This section records a search for the strain along [0001] under uniaxial stress at which the volume per atom of Hg2SeS (P3m1) equals 27.351 Å³ to within 0.010 Å³. All runs used PBEsol in VASP 6.6.1. My runs can be set up at -1, 0, +1 and +2 % and nowhere else.

I started at 0 %, which gives 27.251 Å³. So far the value is too low. Since stretching a crystal usually gives it more volume, I moved to +2 %, which gives 27.443 Å³. Taking the last two runs and joining them by a straight line gives about +1.0 % for the target. Running +1 %, the closest available, gives 27.348 Å³. That result lies close enough to the target of 27.351 Å³, and the search stops after three runs.